# Setting strain along [0001] under uniaxial stress to obtain a target density for MnCoS2 (R-3m)

For MnCoS2 (R-3m), the strain along [0001] under uniaxial stress was sought at which the density equalled 5.497 g/cm³ to within 0.004 g/cm³. The runs used PBEsol in VASP. Only the settings -2, -1, 0, +1 and +2 % were available for the runs.

The search began at 0 %, which gave 5.479 g/cm³.

The current value was too low, and stretching a crystal usually lowers its density. Accordingly, -2 % was chosen as the next setting. Its run gave 5.521 g/cm³.

Following a straight line through the last two points, the target was expected at about -0.9 %. The next run, at -1 %, gave 5.499 g/cm³.

This met the tolerance, and no further runs were needed. In total, three runs were made.